The aim is to find which of 17 films with (11-20) faces that contain arsenic has an ionisation energy of 5.73 eV, to within 0.08 eV. The ionisation energy is calculated with r2SCAN in the unnamed code, one candidate at a time.

Values of the mean nearest-neighbour distance for all candidates, obtained in earlier calculations, are collected in the table below.

```
candidate	crystal structure	film	mean nearest-neighbour distance (Å)
In5Sb2AsP2(11-20)	R3m	8.7 Å	2.6222
AlGa4As5(11-20)	R3m	6.0 Å	2.4380
Al4SbAsP2(11-20)	R3m	8.1 Å	2.3891
Al2GaAs2P(11-20)	P3m1	7.9 Å	2.3822
Ta2AsP(11-20)	P-6m2	6.6 Å	2.4901
AlInSbAs(11-20)	P3m1	6.5 Å	2.5385
ZnInAsTe(11-20)	R3m	8.6 Å	2.5226
Al5As3P2(11-20)	R3m	6.0 Å	2.3847
RbPb2AsBr2(11-20)	P-6m2	4.3 Å	2.9638
Ga4SbAsP2(11-20)	R3m	6.1 Å	2.3927
Ga2In2SbAsN2(11-20)	–	7 Å, Sb at the surface	2.1738
Sr2Au2AsP(11-20)	P-6m2	8.8 Å	2.6649
GaAs(11-20)	wurtzite	12.0 Å	2.4286
GaInBiAs(11-20)	R3m	13.2 Å	2.5666
AlGaBAs3(11-20)	P3m1	3.8 Å	2.1879
SrCuAs(11-20)	P6_3/mmc	8.4 Å	2.5799
GaAlAs2(11-20)	P3m1	4.0 Å	2.3874
```

Among films with (11-20) faces that contain arsenic, a larger mean nearest-neighbour distance has mostly gone with a lower ionisation energy in earlier results, and the choice of candidates is guided by this.

Beginning with Ga4SbAsP2(11-20), the result is 5.28 eV. The value is too low. A crystal with a smaller mean nearest-neighbour distance is taken next, AlGaBAs3(11-20) (2.1879 Å), and gives 5.74 eV. The target is reached with AlGaBAs3(11-20), at 5.74 eV.